We determine, with PBE+D3(BJ) calculations in VASP, the biaxial strain in the (0001) plane that brings the density of GaIn3Te2S2 (P3m1) to 5.118 g/cm³ within 0.008 g/cm³. Calculations are available only at -0.75, 0, +0.75 and +1.5 %.

The first run, at 0 %, gives 5.173 g/cm³. So far the value is too high. The next setting, +1.5 %, is chosen on the side indicated by the fact that stretching a crystal usually lowers its density, and it gives 5.070 g/cm³. A straight line through the last two runs reaches the target at about +0.80 %. The nearest available setting is +0.75 %, which gives 5.120 g/cm³. This run is within the tolerance, and the search concludes after three runs.